## Finding the biaxial strain in the (0001) plane at which SiGe3 (P3m1) reached a chosen density

This search looked for the biaxial strain in the (0001) plane that gave SiGe3 (P3m1) a density of 4.53 g/cm³, within 0.01 g/cm³. The density was calculated with rSCAN, using VASP. For this question, the available settings were -1.5, -0.75, 0, +0.75 and +1.5 %, and each run used one of these values.

A first run was made at −0.75 %. It gave 4.67 g/cm³. At this point the value was too high. From physics, stretching a crystal usually lowers its density. Following this, +0.75 % was run next and gave 4.55 g/cm³.

The direction was right but the step was too small. A run further on, at +1.5 %, gave 4.49 g/cm³. No setting met the tolerance. Neighbouring settings +0.75 % and +1.5 % gave results on either side of 4.53 g/cm³, yet both were too far from it. Of the two, +0.75 % came closest with 4.55 g/cm³. Interpolating linearly between them gave an estimate of about +1.00 %.